**Finding the right biaxial strain in the (001) plane for a target volume per atom of GaIn2As2P (P-4m2)**

The question here: at what biaxial strain in the (001) plane does the volume per atom of GaIn2As2P (P-4m2) reach 24.9 Å³, within 0.1 Å³? We answer it with PET-MAD-S 1.6+D3(BJ) calculations in UPET. Only the settings -1, 0, +1 and +2 % can actually be computed here.

The first run, at +2 %, gives 25.6 Å³. The current value is too high. From physics, stretching a crystal usually gives it more volume, so the search moves on to +1 %. The result is 25.4 Å³. A straight line through the last two runs reaches the target at about -1.5 %. The nearest available setting is -1 %, and it gives 24.9 Å³. This lands close enough to 24.9 Å³, and we stop.